**Finding the strain along [100] under uniaxial stress that gives Si4GeSnN8 (Pm) a chosen density**

We want to know at which strain along [100] under uniaxial stress the density of Si4GeSnN8 (Pm) comes to 4.10 g/cm³, allowing a deviation of 0.01 g/cm³. Calculations with PBE in VASP 6.6.1 give the answer. Keep in mind that the settings are fixed in advance. Only -2.4, -1.2, 0, +1.2 and +2.4 % can be used.

As a starting point, we take 0 %. The result is 4.15 g/cm³. At this point the value is too high. It is known that stretching a crystal usually lowers its density, so the search moves to +1.2 %. The result there is 4.12 g/cm³. The last two runs define a straight line, which crosses the target at about +2.0 %. At +2.4 %, the nearest available setting, the result is 4.10 g/cm³. This is within the tolerance, so the search ends after three runs.

The following table shows each of the runs described above, in chronological order.

| strain (%) | density (g/cm³) |
|---|---|
| 0 | 4.15 |
| 1.2 | 4.12 |
| 2.4 | 4.10 |